The aim is to find the biaxial strain in the (0001) plane at which CuPt (R-3m) has a strain normal to the plane of 0.80 %, within 0.08 %. Each run is a PBEsol calculation in GPAW 26.7.0. Calculations are limited to -1, -0.5, +0.5 and +1 %.

The search begins at +0.5 %, which gives −0.42 %.

The search moves to −0.5 %, because the value is too low and a crystal that is stretched in a plane usually gets thinner across it. At −0.5 % the result is 0.42 %.

The last two results, joined by a straight line, reach the target at about −0.95 %. At −1 %, the nearest available setting, the result is 0.85 %.

This is within the tolerance, and the search ends after three runs.